In search of the right biaxial strain in the (0001) plane: the density of MoSe2 (R3m)

Calculations with PBE+D3(BJ), performed in GPAW, are used to locate the biaxial strain in the (0001) plane at which MoSe2 (R3m) has a density of 7.26 g/cm³, within 0.01 g/cm³. Within this study, a crystal can be computed at -1, 0, +1 and +2 % only.

A first calculation at 0 % yields 7.16 g/cm³. It is well established that stretching a crystal usually lowers its density. As the current result was too low, the setting −1 % was the sensible next choice, and it returned 7.26 g/cm³. The result falls within the tolerance, which concludes the search.